# Finding the biaxial strain in the (11-20) plane at which AuPd (R-3m) reaches the wanted Fermi velocity

The question here is at which biaxial strain in the (11-20) plane the Fermi velocity of AuPd (R-3m) reaches 4.69 ×10⁵ m/s, within 0.02 ×10⁵ m/s. I answered it with PBEsol calculations in VASP 6.6.1. I should say that runs are possible at -3, -1.5, 0, +1.5 and +3 % and at nothing in between.

The first run, at 0 %, gave 4.89 ×10⁵ m/s. That is too high, and from one run alone it isn't clear which way to go, so the second run was at -3 %. It gave 4.57 ×10⁵ m/s. The linear estimate from the two latest runs is about -1.9 %. At -1.5 %, the nearest setting available, the result was 4.70 ×10⁵ m/s. This result is close enough to 4.69 ×10⁵ m/s, so no further runs are needed. The search took three runs in total.